Which of 15 crystals of space group Imma reaches a mean nearest-neighbour distance of 2.4961 Å, within 0.0300 Å? To answer this, I computed the mean nearest-neighbour distance of one candidate at a time with PET-OMat-S in UPET 0.3.1.

The mean atomic mass of each candidate is already known and is listed in the table below.

| candidate | mean atomic mass (u) |
|---|---|
| MnFeNi5Pt | 74.9 |
| AlGaSe3 | 66.7 |
| NaAlH2CO5 | 14.4 |
| WSnS4 | 71.8 |
| YZnPb | 120.5 |
| FeCo | 57.4 |
| AlPtPb | 143.1 |
| BaHfCr2O7 | 48.3 |
| Si4Sn | 46.2 |
| SrTiO3 | 36.7 |
| Hf2CN | 95.7 |
| TiFePd | 70.0 |
| Si4Ge | 37.0 |
| LaCoO3 | 49.2 |
| BaHfTi2O7 | 47.6 |

I chose candidates using a trend seen in earlier results for crystals of space group Imma: those with a higher mean atomic mass mostly also have a larger mean nearest-neighbour distance.

The first candidate was Si4Sn, for which I obtained a mean nearest-neighbour distance of 2.4317 Å. The value falls short of the target. I therefore chose a candidate with a higher mean atomic mass, namely LaCoO3 (49.2 u), and obtained 2.0477 Å. The calculation for LaCoO3 departs from the rule of thumb, moving away from the target. Other factors besides the mean atomic mass evidently play a role. I proceeded with the search. Since the result is below the target, the next candidate was MnFeNi5Pt, with a higher mean atomic mass of 74.9 u. This gave 2.5016 Å. The crystal thus meets the criterion, and the search was complete after three runs.